For CdSnP2 (I-42d), which share of P replaced by As gives a volume per atom of 28.05 Å³ within 0.10 Å³? Calculations with PBEsol in VASP 6.6.1 decide. Only the settings 0, 25, 50, 75 and 100 % are available for calculation.

First run, at 50 %: 26.50 Å³. Below the target, with no direction known from a single run. Run 2, at 75 %: 27.25 Å³. The step helped but fell short. Going further, to 100 %, gives 28.02 Å³. The result lies within the tolerance around the target 28.05 Å³. The search stops after three runs.

The following table gives every run above, in chronological order.

```
share replaced (%)  volume per atom (Å³)
50                                 26.50
75                                 27.25
100                                28.02
```